Picking one of the crystals of space group I-4m2 by its minimum direct gap

Take 12 crystals of space group I-4m2. We look for a minimum direct gap of 3.303 eV, with a tolerance of 0.100 eV. We calculate one crystal after another with HSE06 in VASP 6.6.1. The atoms were not relaxed in these runs. That step had been done before, with r2SCAN. One thing is known in advance: the mean atomic mass. This table gives it for each candidate.

```
candidate   mean atomic mass (u)
Mg3Hg2S5                    63.4
Zn5TeS4                     58.3
Si2C3                       18.4
AlIn4P5                     64.1
HfTiO4                      48.4
MgHg4Te5                   146.5
Al2GaSb3                    81.5
ScNbSiGeO8                  30.5
In5As4P                     90.5
In2CuAsSe2                  87.7
Sc3Ge2N3O4                  32.2
Al2CuAsSe2                  58.4
```

Here is a rule of thumb for crystals of space group I-4m2. When the mean atomic mass is higher, the minimum direct gap is mostly smaller. Earlier results support this, and we use it to choose. We calculate Zn5TeS4 first and get 2.257 eV. The result is too low, so the next mean atomic mass should be lower. Sc3Ge2N3O4 has 32.2 u. It gives 3.345 eV. This is close enough to 3.303 eV. So this crystal is the one we wanted.